## Finding the biaxial strain in the (010) plane that gives ZrO2 (P2_1/c) the effective electron mass we want

Which biaxial strain in the (010) plane gives ZrO2 (P2_1/c) an effective electron mass of 1.36 mₑ, to within 0.02 mₑ? We find out by calculating with PBE in VASP. Here the calculations cover -1.5, -1, -0.5 and 0 % and no other settings.

At 0 %, our first calculation gives 1.65 mₑ. Starting at an end of the range, we get a value that is too high. That leaves one direction to search in. -0.5 % comes next and gives 1.47 mₑ. We take a linear estimate through the last two runs: about -0.81 %. The nearest available setting, -1 %, gives 1.36 mₑ. That falls inside the tolerance around the target, and we are done after three runs.